The aim was to find, among 11 films that contain gallium, one whose ionisation energy is 5.23 eV to within 0.03 eV, calculating candidates one after another with r2SCAN in VASP.

From earlier calculations, the candidates have the following values of band gap.

| candidate | crystal structure | film | band gap (eV) |
|---|---|---|---|
| GaInTe2(11-20) | R-3m | 4.3 Å | 0.802 |
| AlGa3As2P2(010) | Cm | 5.9 Å | 0.646 |
| Ga4Sb3As(010) | Cm | 4.3 Å | 1.303 |
| AlGa2InP4(010) | Cm | 5.9 Å | 1.454 |
| GaAgSe2(110) | I-42d | 6.3 Å | 1.892 |
| InGaZnO4(11-20) | R3m | 8.2 Å | 1.875 |
| Ga2InP3(10-10) | P6_3mc | 10.2 Å | 1.346 |
| GaHgSbTe(11-20) | R3m | 6.6 Å | 0.521 |
| Al2GaAs2P(11-20) | P3m1 | 5.9 Å | 0.691 |
| Ga3Sb2P(100) | Imm2 | 4.2 Å | 1.488 |
| Al2GaBi3(010) | Imm2 | 13.5 Å | 0.310 |

For films that contain gallium, earlier results show a higher ionisation energy mostly where the band gap is larger, so this trend guides the search.

The first candidate is GaAgSe2(110), whose ionisation energy comes out as 5.94 eV. Since the result is too high, we chose Ga4Sb3As(010), whose band gap is smaller at 1.303 eV, and obtained 5.12 eV. A straight line through the last two results puts the target at a band gap of about 1.382 eV. Of the remaining candidates, Ga2InP3(10-10) (1.346 eV) comes nearest, and it gives 5.25 eV. This lies within the tolerance around the target of 5.23 eV, so this crystal is the one sought, found after three runs.